Locating a given shear modulus among crystals of space group F-43m that contain copper

A search was made among 12 crystals of space group F-43m that contain copper for a shear modulus of 92 GPa, within 2 GPa, with each candidate calculated in turn using PBEsol in VASP. Previously calculated values of the mean nearest-neighbour distance for the candidates were as follows.

\begin{tabular}{lr}
\hline
candidate & mean nearest-neighbour distance (Å) \\
\hline
InCu4Pd & 2.5537 \\
Li2CuPb & 2.7515 \\
Li2CuSb & 2.7086 \\
TiCu4Pt & 2.5012 \\
Li2CuSn & 2.6913 \\
InCu4Au & 2.5875 \\
Li2CuGe & 2.5478 \\
TiCu4Ir & 2.4884 \\
TaAlCuPt & 2.6792 \\
ZrNi4Cu & 2.4705 \\
TiCu4Ag & 2.5341 \\
TiAlCuIr & 2.6146 \\
\hline
\end{tabular}

In earlier results for crystals of space group F-43m that contain copper, crystals whose mean nearest-neighbour distance was larger mostly had a lower shear modulus. Candidates were chosen with this in mind.

Li2CuSb was calculated first, and its shear modulus was found to be 39 GPa.

The value lay below the target, so the search moved to a smaller mean nearest-neighbour distance. For ZrNi4Cu, with 2.4705 Å, the calculation gave 93 GPa.

The crystal was therefore the one sought, and the search concluded.